Target: band gap of 1.900 eV, tolerance 0.100 eV. Candidates: 11 crystals of space group Pm that contain oxygen. Method: PBE+D3(BJ). Program: VASP. Calculations are made one candidate at a time. The candidates and their mean nearest-neighbour distance, as obtained in earlier calculations:

```
candidate,mean nearest-neighbour distance (Å)
AlGaAg2Se2O2,2.32
CrMoO6,1.67
CdSn5O6,2.18
Li2H2SO,1.42
Al3GaC2O2,1.92
Li2H2SeO,1.46
AlGa3C2O2,1.93
Sb2AsPO8,1.70
Nb2SbAsO8,1.88
ZnCd2SnO4,2.07
MgSn5O6,2.15
```

Selection rule, valid for crystals of space group Pm that contain oxygen: a larger mean nearest-neighbour distance mostly indicates a smaller band gap, according to earlier results. Candidate 1: Li2H2SeO. Calculated band gap: 2.016 eV. Since the value exceeds the target, the search moves to a larger mean nearest-neighbour distance. CrMoO6, at 1.67 Å, gives 1.952 eV. The search is complete: the crystal sought has been identified after two runs.